**Searching films with (010) faces for a target minimum direct gap**

This page records a search among 13 films with (010) faces for a minimum direct gap of 2.06 eV, with a tolerance of 0.07 eV. Each candidate is calculated in turn with PBE in VASP 6.6.1.

Earlier calculations provide the mean nearest-neighbour distance for every candidate, shown here.

```
candidate,crystal structure,film,mean nearest-neighbour distance (Å)
TiO2(010),Pbca,9.3 Å,1.851
BiSbO4(010),Cmmm,7.4 Å,2.063
MgZn2CdO4(010),Cm,6.8 Å,1.961
Ga2In3As5(010),Cm,4.2 Å,2.501
Al4SbAsP2(010),Cm,6.1 Å,2.412
GaAlP2(010),Pmc2_1,6.7 Å,2.317
Sc2BiN3(010),Immm,9.6 Å,2.193
ZnCdHgTe3(010),Imm2,9.2 Å,2.734
GaIn5As6(010),Cm,6.5 Å,2.609
InCuSeS(010),Cc,8.1 Å,2.361
SiO2(010),–,"9 Å, O at the surface",1.581
Ga3SbAs2(010),Imm2,18.8 Å,2.520
Al6As5P(010),Cm,18.1 Å,2.433
```

The choice is guided by earlier results for films with (010) faces, in which candidates with a larger mean nearest-neighbour distance mostly have a smaller minimum direct gap.

We start with Ga2In3As5(010), which gives 1.65 eV. The result is too low. Choosing a smaller mean nearest-neighbour distance, we take GaAlP2(010), whose mean nearest-neighbour distance is 2.317 Å, and get 1.86 eV. The linear estimate from the last two results is a mean nearest-neighbour distance of about 2.142 Å. The closest remaining candidate is Sc2BiN3(010), at 2.193 Å, which gives 1.72 eV. Against the rule of thumb, Sc2BiN3(010) ends up further from the target. The mean nearest-neighbour distance is therefore only part of the picture, and the search continues. Since the value is too low, a crystal with a smaller mean nearest-neighbour distance comes next. That is BiSbO4(010), at 2.063 Å, and it yields 2.09 eV. This crystal is the one sought, which ends the search after four runs.